This entry looks for the strain along [100] under uniaxial stress at which SbI3Cl8 (P-1) has a volume per atom of 33.04 Å³, within 0.01 Å³. The runs use MACE-MPA-0+D3(BJ) in MACE. Only -0.5, 0, +0.5 and +1 % can be used as settings.

Starting at 0 % gives a value of 32.95 Å³.

So far the result is too low. Since stretching a crystal usually gives it more volume, the search moves to +0.5 %. The value there is 33.04 Å³. This lies close enough to the target of 33.04 Å³. The search stops after two runs.